For CdGeP2 (I-42d), the biaxial strain in the (110) plane is to be found at which the onset of strong absorption comes to 1.646 eV ± 0.007 eV. Each setting is calculated with PBEsol in GPAW. Within this protocol, a run can be made at each of 0, +0.8, +1.6 and +2.4 %, and at no setting outside this list.

Starting at 0 %, the result is 1.742 eV. The value obtained at the extreme setting used first is too high. This leaves only the settings on one side to be examined, beginning with +1.6 %, for which the calculation gives 1.650 eV. The result lies close enough to the target of 1.646 eV, and the search stops after two runs.